This section determines the biaxial strain in the (100) plane at which the strain normal to the plane of AlNiCu (I4mm) reaches -1.565 %, within 0.400 %. The question is answered by calculations with PET-OMat-S in UPET. For this purpose, computations are limited to the values -2, -1, +1 and +2 %.

The starting point is +2 %, which gives -3.163 %. It is known that a crystal that is stretched in a plane usually gets thinner across it. As the value at this stage is too low, the search proceeds to -1 %, which gives 1.951 %.

A linear estimate based on the last two results places the target near +1.1 %. The run is therefore made at +1 %, the closest available setting, and yields -1.664 %. The result is therefore close enough to the target of -1.565 %, and the search ends after three runs.